### Locating a crystal of specified longitudinal speed of sound among crystals of four elements

The 9 crystals of four elements considered here are calculated one at a time with PET-OMAD-S in UPET 0.3.1, until one gives a longitudinal speed of sound of 5.6 km/s within 0.1 km/s.

The following table gives, for each candidate, the mean nearest-neighbour distance as found in earlier calculations.

| candidate | mean nearest-neighbour distance (Å) |
|---|---|
| Hf2SiGeO8 (Pmmm) | 1.9263 |
| Li3In2CoO6 (C2/m) | 2.0106 |
| HfTi2CN2 (I4/mmm) | 2.1070 |
| Zn3HgTe2Se2 (P3m1) | 2.5466 |
| Si3Ge2PbC2 (Cmm2) | 2.1050 |
| AlIn5As3P3 (Pm) | 2.5170 |
| Li2VCuS4 (P-42m) | 2.2460 |
| Li2AlGaTe4 (I-4) | 2.6488 |
| Al5SbAs3P (Cm) | 2.4443 |

The choice is guided by earlier results for crystals of four elements, in which a larger mean nearest-neighbour distance is mostly accompanied by a lower longitudinal speed of sound.

The first candidate is Si3Ge2PbC2, with a longitudinal speed of sound of 5.2 km/s. The result falls short of the target. The next candidate is therefore Li3In2CoO6, whose mean nearest-neighbour distance is smaller at 2.0106 Å, and it yields 5.6 km/s. That result is within the tolerance, and this crystal is therefore the one sought.